# Biaxial strain in the (0001) plane as a means to set the in-plane stress of LiTaO3 (R3c)

At which biaxial strain in the (0001) plane does the in-plane stress of LiTaO3 (R3c) come to 2.3 GPa, within 0.5 GPa? This is answered with PBE in VASP. The calculations cover only the settings -2.4, -1.2, +1.2 and +2.4 %.

A first run is made at −1.2 %. The result is −2.9 GPa. So far the value is too low. It is known that more stretching needs more tensile stress. The search therefore moves to +1.2 %, which gives 2.6 GPa. This lies close enough to the target of 2.3 GPa. The search stops after two runs.